**Selecting from crystals of space group Imm2 by band gap**

Calculations with HSE06 in the unnamed plane-wave code were run on 10 crystals of space group Imm2, one at a time, to find one whose band gap reached 4.6 eV within 0.2 eV. Values of formation energy from earlier calculations, one per candidate:

```json
[
  {"candidate": "HfTaNbC3", "formation energy (eV/atom)": -0.85},
  {"candidate": "LaSc3InN5", "formation energy (eV/atom)": -1.35},
  {"candidate": "TiAu3Pt5", "formation energy (eV/atom)": -0.37},
  {"candidate": "HfTaVC3", "formation energy (eV/atom)": -0.71},
  {"candidate": "Ag2GeTeS2", "formation energy (eV/atom)": -0.26},
  {"candidate": "BaSrHf2O6", "formation energy (eV/atom)": -3.45},
  {"candidate": "Ag2Au6Sn", "formation energy (eV/atom)": -0.04},
  {"candidate": "YSc3InN5", "formation energy (eV/atom)": -1.52},
  {"candidate": "SrHf2PbO6", "formation energy (eV/atom)": -3.01},
  {"candidate": "Ti2VMoN2", "formation energy (eV/atom)": -0.99}
]
```

Previous results for crystals of space group Imm2 had shown that the band gap was mostly smaller where the formation energy was higher. This was used to pick candidates.

1. The search began with HfTaNbC3. Result: 0.0 eV.
2. Below target, so the search went to BaSrHf2O6, whose formation energy of -3.45 eV/atom is lower. Result: 5.5 eV.
3. Fitting a straight line to the last two results pointed to a formation energy of about -3.02 eV/atom. Next was SrHf2PbO6, with -3.01 eV/atom, the nearest available. Result: 4.7 eV.

That matched the target of 4.6 eV within the tolerance, and the search among crystals stopped here.